The task is set for AlN (rock salt). At which biaxial strain in the (001) plane does its volume per atom come to 7.96 Å³, within 0.02 Å³? Calculations with PBEsol+D3(BJ) in GPAW 26.7.0 are used to answer this. Available settings: -3, -2, -1 and 0 %. No other settings can be run.

The first run is made at 0 %. It gives 8.16 Å³. The present value is too high. The side to search is set by a known relation: stretching a crystal usually gives it more volume. Accordingly -1 % is used. It yields 8.06 Å³. A straight line through the last two results points to about -2.0 %. The closest available setting, -2 %, gives 7.95 Å³. The target of 7.96 Å³ is therefore reached within the tolerance. The search stops here.

All runs described above are listed below in the order in which they were made.

| strain (%) | volume per atom (Å³) |
|---|---|
| 0 | 8.16 |
| -1 | 8.06 |
| -2 | 7.95 |